# Adjusting biaxial strain in the (111) plane to reach a target in-plane stress in MnNi2Sn (Heusler)

At which biaxial strain in the (111) plane does MnNi2Sn (Heusler) have an in-plane stress of 5.0 GPa, to within 0.5 GPa? Calculations with PBEsol in VASP 6.6.1 are used to answer this. For now, the runs are limited to the settings -1.6, -0.8, +0.8 and +1.6 %.

Starting at +0.8 %, the calculation gives 2.4 GPa.

The value so far is too low. Because more stretching needs more tensile stress, the next run uses +1.6 %, which gives 4.8 GPa.

Being within the tolerance, this result concludes the search.